## Matching a wanted elastic constant C33 within crystals that contain mercury

Goal: find, among 15 crystals that contain mercury, one with an elastic constant C33 of 91.38 GPa (±2.00 GPa). Each candidate is calculated in turn with Stillinger-Weber in LAMMPS 22 Jul 2025. Each candidate's mean nearest-neighbour distance, from earlier calculations:

\begin{tabular}{lr}
\hline
candidate & mean nearest-neighbour distance (Å) \\
\hline
ZnCdHg2S4 (P3m1) & 2.4534 \\
Zn5Hg3SeS7 (P3m1) & 2.3874 \\
Cd3HgSe3S (R3m) & 2.5740 \\
Hg2TeSe (P3m1) & 2.6772 \\
Cd4HgSe2S3 (R3m) & 2.5467 \\
Zn5HgSe3S3 (P3m1) & 2.4085 \\
Cd2HgSeS2 (I-4m2) & 2.5501 \\
Hg4TeSe3 (P3m1) & 2.6524 \\
ZnHgSe2 (P6\_3mc) & 2.4971 \\
Cd3Hg5S8 (P3m1) & 2.5311 \\
CdHg2S3 (I-4m2) & 2.5321 \\
HgCdSe2 (R3m) & 2.6234 \\
Zn4HgTe5 (R3m) & 2.6523 \\
Cd2Hg3Te2Se3 (R3m) & 2.6698 \\
CdHg2Te3 (P3m1) & 2.7985 \\
\hline
\end{tabular}

For crystals that contain mercury, previous calculations show mean nearest-neighbour distance and elastic constant C33 mostly moving in opposite directions: a larger mean nearest-neighbour distance, a lower elastic constant C33. The choice follows from that.

I started with CdHg2S3. Its elastic constant C33 comes out as 97.46 GPa. Too high. A larger mean nearest-neighbour distance should help, so Cd2HgSeS2 (2.5501 Å) comes next and yields 95.05 GPa. Since the value is too high, the next candidate is Cd3HgSe3S, whose mean nearest-neighbour distance is larger (2.5740 Å). Result: 102.07 GPa. Cd3HgSe3S breaks the rule of thumb and moves away from the target. The mean nearest-neighbour distance isn't everything. Since the value is too high, the next candidate is Zn4HgTe5, whose mean nearest-neighbour distance is larger (2.6523 Å). Result: 76.10 GPa. Linear estimate: the target sits at a mean nearest-neighbour distance near 2.6062 Å. Of the remaining candidates, HgCdSe2 (2.6234 Å) is closest, giving 91.07 GPa. So this one matches 91.38 GPa, and the search ends here.